## Finding the biaxial strain in the (0001) plane that gives KNbSe2 (P6_3/mmc) a chosen band gap

This section finds the biaxial strain in the (0001) plane at which KNbSe2 (P6_3/mmc) has a band gap of 1.07 eV, within 0.01 eV. The runs use HSE06@PBE in GPAW 26.7.0. Before these calculations, the structures were relaxed with PBE. Values can be obtained at -3, -2, -1 and 0 %, but not in between.

The first run, at 0 %, gives 1.02 eV.

Too low a result at the end of the range leaves only one direction open. The first run gave such a result. The next run therefore uses -1 %. It yields 1.07 eV. The result is close enough to the target. The search took two runs.